This memo records a search among 11 crystals of space group P3m1 for a density of 5.266 g/cm³ within 0.100 g/cm³, calculating one candidate at a time with HISS in the unnamed code. The candidates and their known mean atomic mass values are as follows.

```
candidate	mean atomic mass (u)
Ga6SbAs4P	72.6
HfZnN2	68.0
Al2Ga4As3P3	54.2
ZnS	48.7
Al6SbAs4P	51.2
In6SbAs4P	95.1
Al2Ga4Sb3P3	65.9
ZnCd3Te4	114.1
MgHfN2	57.7
MgZnO2	30.4
ZnCd3Se4	89.8
```

Among crystals of space group P3m1, mean atomic mass and density mostly rise together in earlier results: a higher mean atomic mass goes with a higher density. The search uses this.

Starting with In6SbAs4P, the calculated density is 5.567 g/cm³. The last value is too high. Moving to a lower mean atomic mass, the next candidate is ZnCd3Se4, with 89.8 u. It gives 5.518 g/cm³. A straight line through the last two results places the target at a mean atomic mass of about 62.5 u. Of the remaining candidates, Al2Ga4Sb3P3 is nearest, at 65.9 u, and gives 4.522 g/cm³. The last value is too low. Moving to a higher mean atomic mass, the next candidate is Ga6SbAs4P, with 72.6 u. It gives 5.251 g/cm³. This is the crystal sought, and the search ends.